Calculations with PBE0@PBE in GPAW 26.7.0 are used to find the biaxial strain in the (001) plane at which the band gap of HfSi2SnO8 (I-4m2) equals 5.66 eV within 0.01 eV. The calculations start from structures already relaxed with PBEsol. The available settings are -1.5, -1, -0.5 and 0 %. No other setting can be run.

First, -0.5 %: the run gives 5.59 eV.

Since the result is too low and a single run says nothing about direction, 0 % is tried next. The result is 5.52 eV.

A linear estimate puts the target at roughly -1.00 %, so the next run is at -1 %, the closest setting. It gives 5.66 eV.

That result is within the tolerance, and the search stops after three runs.